Search over biaxial strain in the (001) plane for the strain normal to the plane of Si2GeO6 (C222)

Target: strain normal to the plane of 1.832 % for Si2GeO6 (C222), within 0.200 %. Setting to vary: biaxial strain in the (001) plane. Calculations with PBEsol in VASP. We can compute at -1.6, -0.8, +0.8 and +1.6 % and at no other settings.

First run at +1.6 %: -2.038 %. The result is too low. From physics, a crystal that is stretched in a plane usually gets thinner across it. So the search goes to -0.8 %. It gives 0.997 %.

A line through the last two points hits the target near -1.46 %. Closest option is -1.6 %. Got 1.966 %. -1.6 % works. Value 1.966 %, on target. Three runs in all.